This section identifies which of 14 crystals of space group Pm-3m that contain germanium has a density of 3.09 g/cm³, within 0.20 g/cm³. The density is calculated for one candidate at a time with r2SCAN in VASP. Already known for all candidates is the mean atomic mass, shown in the table below.

```
candidate,mean atomic mass (u)
Fe3GeC,50.44
Sc3GaGe,55.44
Ca3GeN,41.37
Ba3GeSe4,100.06
Sc3AlGe,46.90
Mg8SiGe3,36.70
Ca3GeO,41.77
Sr3GeSe4,81.42
Ge3PbTe4,116.94
Ca3GeS,44.98
Mg8Si3Ge,29.28
Hf3GeO8,61.34
Ti3AlGe,48.64
Ge,72.63
```

In earlier work on crystals of space group Pm-3m that contain germanium, crystals with a higher mean atomic mass were mostly found to have a higher density. The search uses this tendency to select candidates.

The initial calculation, for Ca3GeS, yields 2.59 g/cm³.

The value lies below the target. The search therefore moves to Fe3GeC, with a higher mean atomic mass of 50.44 u, and obtains 8.24 g/cm³.

Following a straight line through the two most recent results leads to a mean atomic mass near 45.46 u. The next candidate is therefore Sc3AlGe, at 46.90 u, giving 3.10 g/cm³.

This crystal is therefore the one sought, and the search ends.